**Search for the share of C replaced by Ge that gives SiC (zinc blende) the wanted mean nearest-neighbour distance**

Here the question is at what share of C replaced by Ge the mean nearest-neighbour distance of SiC (zinc blende) comes to 2.1153 Å within 0.0200 Å, and it is answered by PBEsol calculations run in GPAW. At 0, 25, 50, 75 and 100 %, and at no other setting, runs could be performed.

The first run, at 0 %, gives 1.8910 Å. At the outermost setting the value already fell short of the target, which leaves settings on one side only. Of these, 50 % is run next, with a result of 2.0660 Å.

From a straight line through the two most recent results, the target should be met at roughly 64 %. At 75 %, the nearest available setting, the result is 2.1478 Å. Although 2.1153 Å falls between the results for the neighbouring settings 50 % and 75 %, neither comes within the tolerance. Of the two, 75 % is closer, giving 2.1478 Å. Interpolating linearly between them places the target at about 65 %.